## Target estimated Vickers hardness among crystals that contain aluminium

This page records a search among 13 crystals that contain aluminium for an estimated Vickers hardness of 18.8 GPa, with a tolerance of 0.5 GPa. Each candidate is calculated in turn with PBE+D3(BJ) in CP2K. The table below lists the formation energy for each candidate, taken from earlier calculations.

```
candidate      structure  formation energy (eV/atom)
Al4AsP3              R3m                       −0.56
AlInAsP             Pmm2                       −0.34
InAlSb2              R3m                       −0.06
AlIn2As3           I-4m2                       −0.25
AlN             wurtzite                       −1.55
GaAlN2             P-4m2                       −1.01
AlIn2As3            P3m1                       −0.24
AlGaIn2Sb4           I-4                       −0.08
AlInSbP             P3m1                       −0.19
Al3Ga3Sb3AsP2       P31m                       −0.24
Al4Sb3As           P-43m                       −0.14
Al4As3P            P-4m2                       −0.48
InAlSb2            I-42d                       −0.08
```

Previous results for crystals that contain aluminium point to a trend: a higher formation energy mostly comes with a lower estimated Vickers hardness. The search follows this trend. For Al4As3P, the first candidate, the calculated estimated Vickers hardness is 6.5 GPa. The result is too low. Choosing a lower formation energy, we take GaAlN2, whose formation energy is −1.01 eV/atom, and get 16.8 GPa. Too low, then, so we look for a lower formation energy and pick AlN (−1.55 eV/atom). The result is 18.7 GPa. This is the crystal we were looking for, so the search ends here.